To find which of 11 crystals that contain selenium reaches an effective hole mass of 0.22 mₑ within 0.03 mₑ, we ran LDA (VWN) calculations in FLEUR MaX-R8.1, one candidate at a time. Structure relaxation had been done in advance, with PBE+D3(BJ).

Each candidate's minimum direct gap had been calculated earlier. These values are given below.

| candidate | structure | minimum direct gap (eV) |
|---|---|---|
| Ga3InSeS3 | P3m1 | 0.88 |
| Sn3SeS5 | P3m1 | 1.00 |
| ZrSeS | P3m1 | 1.12 |
| InSe | C2/m | 0.89 |
| In2SeS | P-3m1 | 0.33 |
| InSbSe3 | R3m | 0.54 |
| Mo2TeSe3 | P3m1 | 1.12 |
| MoTeSe | P6_3mc | 1.29 |
| MoSe2 | R3m | 1.54 |
| Hf3Se2S4 | P3m1 | 1.17 |
| WSeS | P6_3mc | 1.70 |

Among crystals that contain selenium, a larger minimum direct gap had mostly gone with a larger effective hole mass in earlier results, and we chose candidates accordingly.

We started with ZrSeS, which gave 0.34 mₑ. The value was above the target. We moved to a smaller minimum direct gap and took InSe (0.89 eV), which gave 0.21 mₑ. It was within the tolerance, so this crystal was the one sought and the search stopped.